Tuning the transverse strain of NbMoS4 (P-6m2) by strain along [11-20] under uniaxial stress

The aim was to find the strain along [11-20] under uniaxial stress at which NbMoS4 (P-6m2) has a transverse strain of 0.332 %, to within 0.030 %, using rev-vdW-DF2 calculations in CP2K. The available runs are restricted to -1.5, -0.75, +0.75 and +1.5 %, and intermediate settings were not computed.

Starting at -0.75 %, we obtain 0.154 %.

The value so far is too low, and since a crystal that is stretched in one direction usually shrinks across it, the next run moved to -1.5 %, which gave 0.312 %. The target, 0.332 %, is thus reached within the tolerance after two runs, and the search ends.